Which of 12 crystals of space group Amm2 has a mean nearest-neighbour distance of 2.1296 Å, within 0.0300 Å? The mean nearest-neighbour distance is calculated with PBE in SIESTA 5.4.2, one candidate at a time. Known for all candidates is the mean atomic mass, listed here:

| candidate | mean atomic mass (u) |
|---|---|
| Ti2TaPd3Ge3 | 90 |
| CoPd3Ge2 | 87 |
| YVCoAu | 99 |
| YVCoAg | 77 |
| Ti3Pd2PtGe3 | 85 |
| TiSnO3 | 43 |
| YVCoCu | 66 |
| InTlPb2I6 | 150 |
| LaYRe4Si2C2 | 105 |
| Al4As3N | 43 |
| RbKTa2O6 | 58 |
| LiLa5Si4 | 81 |

For crystals of space group Amm2, earlier results show that the mean nearest-neighbour distance is mostly larger when the mean atomic mass is higher, so the next candidate is chosen with that in mind.

Calculated first, CoPd3Ge2 gives a mean nearest-neighbour distance of 2.5521 Å.

That lies above the target. Choosing a lower mean atomic mass leads to RbKTa2O6, at 58 u, which gives 2.1451 Å.

It is therefore the crystal that was sought, and no further candidates need checking.